### Finding a crystal with a chosen ionisation energy among films that contain yttrium

The aim is to find, among 10 films that contain yttrium, one with an ionisation energy of 6.603 eV within 0.100 eV. Candidates are calculated one at a time with PBEsol in GPAW. For each candidate, previous calculations provide the mean nearest-neighbour distance, as shown below.

```json
[
  {"candidate": "Y4InN5(010)", "crystal structure": "Immm", "film": "7.3 Å", "mean nearest-neighbour distance (Å)": 2.342},
  {"candidate": "YAsO4(110)", "crystal structure": "I4_1/amd", "film": "5.0 Å", "mean nearest-neighbour distance (Å)": 1.804},
  {"candidate": "YScInN3(110)", "crystal structure": "I4mm", "film": "7.0 Å", "mean nearest-neighbour distance (Å)": 2.235},
  {"candidate": "RbYCdAs2(010)", "crystal structure": "Cmc2_1", "film": "15.0 Å", "mean nearest-neighbour distance (Å)": 2.816},
  {"candidate": "Y2SeC(11-20)", "crystal structure": "R-3m", "film": "7.4 Å", "mean nearest-neighbour distance (Å)": 2.424},
  {"candidate": "YAlN2(11-20)", "crystal structure": "R-3m", "film": "9.6 Å", "mean nearest-neighbour distance (Å)": 1.998},
  {"candidate": "YClO(100)", "crystal structure": "P4/nmm", "film": "5.8 Å", "mean nearest-neighbour distance (Å)": 2.381},
  {"candidate": "YOF(0001)", "crystal structure": "R-3m", "film": "6.3 Å", "mean nearest-neighbour distance (Å)": 2.267},
  {"candidate": "Y2TeO2(100)", "crystal structure": "I4/mmm", "film": "3.9 Å", "mean nearest-neighbour distance (Å)": 2.273},
  {"candidate": "Y2Si2O7(010)", "crystal structure": "P2_1/c", "film": "16.2 Å", "mean nearest-neighbour distance (Å)": 1.745}
]
```

Previous calculations on films that contain yttrium show a tendency for the ionisation energy to be lower when the mean nearest-neighbour distance is larger, and this informs the selection.

First, YOF(0001) is calculated, giving 6.422 eV. The result falls short of the target, so the search turns to a smaller mean nearest-neighbour distance. With YScInN3(110), whose mean nearest-neighbour distance is 2.235 Å, the value is 3.747 eV. The result for YScInN3(110) moved away from the target, contrary to the rule of thumb. The mean nearest-neighbour distance therefore does not decide the matter alone. The search continues. Since the result is too low, Y2Si2O7(010) is chosen next for its smaller mean nearest-neighbour distance of 1.745 Å. The result is 6.579 eV. The crystal therefore meets the requirement, and the search stops after three runs.